# Screening elastic constants C13 of crystals that contain indium

The aim is an elastic constant C13 of 60.30 GPa, within 4.00 GPa, among 11 crystals that contain indium. Each candidate gets its own PBEsol calculation in the unnamed plane-wave code. From earlier runs, the volume per atom of each candidate is as follows.

```
candidate    structure  volume per atom (Å³)
In2Ni3Cu         P-6m2                  15.4
TiInN2          P4/mmm                  11.1
Y3Sc2InAs6        P3m1                  22.3
In2Ni3Ag         P-6m2                  16.3
In2CuAsS2        I-4m2                  23.1
Ta3In           P4/mmm                  18.4
AlGa2In2P5       I-4m2                  22.2
In5Sb3P2           R3m                  30.8
In2CuRh         P4/mmm                  16.3
AlGa3In2Sb6       P3m1                  30.7
InAg2Au          P-6m2                  18.2
```

For crystals that contain indium, past results show a larger volume per atom usually together with a lower elastic constant C13. Candidates are picked accordingly.

TiInN2 is calculated first and gives 148.85 GPa. The result lies above the target, so the search moves to a larger volume per atom. Y3Sc2InAs6, at 22.3 Å³, gives 59.42 GPa. Close enough to 60.30 GPa. This crystal is the one, found after two runs.